### A survey of films with (100) faces for a target surface energy

The question is which of 9 films with (100) faces has a surface energy of 0.760 J/m², to within 0.060 J/m². The surface energy is calculated for one candidate at a time with UPET at the PET-OMAD-S+D3(BJ) level. The table below lists the mean nearest-neighbour distance of each candidate, taken from calculations carried out previously.

| candidate | crystal structure | film | mean nearest-neighbour distance (Å) |
|---|---|---|---|
| InAlN2(100) | Pna2_1 | 8.6 Å | 1.8908 |
| Mg4CdS5(100) | I-4m2 | 8.1 Å | 2.3897 |
| Al2GaP3(100) | Imm2 | 3.9 Å | 2.2886 |
| Mg2Sn3O8(100) | C2/m | 9.9 Å | 1.9930 |
| Ag3PS4(100) | Pmn2_1 | 11.3 Å | 2.1972 |
| ScNbO4(100) | Pmn2_1 | 6.8 Å | 1.8928 |
| Al3Ga2As3P2(100) | Imm2 | 8.0 Å | 2.3589 |
| Zn3Hg2Te5(100) | I-4m2 | 4.4 Å | 2.6110 |
| Sc5AlN6(100) | C2/m | 14.1 Å | 2.1075 |

The choice is guided by earlier results for films with (100) faces, in which the surface energy is mostly lower where the mean nearest-neighbour distance is larger.

Starting with Al3Ga2As3P2(100), one obtains a surface energy of 1.090 J/m².

The next candidate, Mg4CdS5(100), has a larger mean nearest-neighbour distance, namely 2.3897 Å, since the last result was too high. Its value is 0.793 J/m².

As the value lies within the tolerance of the target, this crystal is the one sought, found after two runs.